Using PBEsol in Quantum ESPRESSO 7.5, I searched for the pressure at which the phonon-limited hole mobility at 300 K of AlSb (zinc blende) equals 498.83 cm²/(V s), within a tolerance of 2.00 cm²/(V s). For the mobility, the bands were fitted to HSE06 in VASP, and the electron–phonon couplings come from a GGA in Quantum ESPRESSO. Runs are possible only at the following settings: 0, 0.5, 1 and 2 GPa.

At 0 GPa, the first calculation gave 468.09 cm²/(V s). 0.5 GPa was tried next, because the first run, made at the end of the range of settings, gave a value that was too low and left candidates on one side only. It gave 475.84 cm²/(V s). A linear estimate from the last two runs places the target at about 1.98 GPa. I ran the nearest available setting, 2 GPa, and obtained 498.60 cm²/(V s). With 498.60 cm²/(V s) at 2 GPa, the target of 498.83 cm²/(V s) is met, after three runs.